# Finding a crystal with a wanted formation energy among crystals that contain gallium

In this example, the question is which of 12 crystals that contain gallium has a formation energy of -3.178 eV/atom, within 0.030 eV/atom. We calculate the formation energy for one candidate at a time, using PET-MAD-S 1.6 in UPET 0.3.1. Before starting, here is the mean atomic mass of each candidate, which is already known.

| candidate | structure | mean atomic mass (u) |
|---|---|---|
| Na6AlGaF12 | R-3m | 23 |
| Ga2AsP | R3m | 61 |
| Ga4BSb3As2 | R3m | 80 |
| Zn2GaIn3Te8 | C2 | 112 |
| Al2Ga3Sb3As2 | Imm2 | 78 |
| Al3Ga2InP6 | Cm | 43 |
| YScGa2N4 | R3m | 41 |
| Al2Ga3In2BP8 | Pm | 47 |
| Ga4Sb3P | Pmm2 | 84 |
| Ga4In3As7 | R3m | 82 |
| AlGa2InSb4 | Pm | 96 |
| Y3Ga2InN6 | Cm | 50 |

Since earlier results for crystals that contain gallium show that a higher mean atomic mass mostly comes with a higher formation energy, the mean atomic mass gives us a hint about where to look.

Starting with Al2Ga3In2BP8, the calculation yields -0.413 eV/atom. That is too high, so next is a crystal with a lower mean atomic mass: YScGa2N4, at 41 u. It gives -1.068 eV/atom. The value lies above the target. A crystal with a lower mean atomic mass is therefore next: Na6AlGaF12, whose mean atomic mass is 23 u. It gives -3.158 eV/atom. This is the crystal we were looking for, so the search is finished.